# Finding the share of Se replaced by S at which CrGe2Se3 (Immm) reaches a set lattice parameter a

Goal: a lattice parameter a of 3.798 Å for CrGe2Se3 (Immm), within 0.009 Å, by adjusting the share of Se replaced by S. All runs use r2SCAN in VASP 6.6.1. Only the following settings can be used for a run: 0, 33.3, 66.7 and 100 %.

The run at 100 % comes first and gives 3.727 Å. Run one was made at the extreme setting and fell short of the target. With the remaining settings all on one side, 66.7 % came next. Its result was 3.797 Å. With that, the target is met and no further runs are needed.